This page records a search for the pressure that gives SiGeSn2 (P-4m2) a maximum zone-centre phonon frequency without LO shift of 353.9 cm⁻¹, within 2.0 cm⁻¹. All runs were made with PBEsol in GPAW. Only the settings 0, 1.5, 3, 4.5 and 6 GPa can be used for the runs.

The first run is made at 0 GPa, and 324.0 cm⁻¹ is obtained. Too low a value was returned by the first run, made at an extreme setting. This left settings on a single side, of which 1.5 GPa was taken next. It gave 344.8 cm⁻¹. Since the last step was in the right direction but too small, 3 GPa is calculated next, yielding 353.5 cm⁻¹. The target of 353.9 cm⁻¹ is reached within the tolerance. No further settings were tried.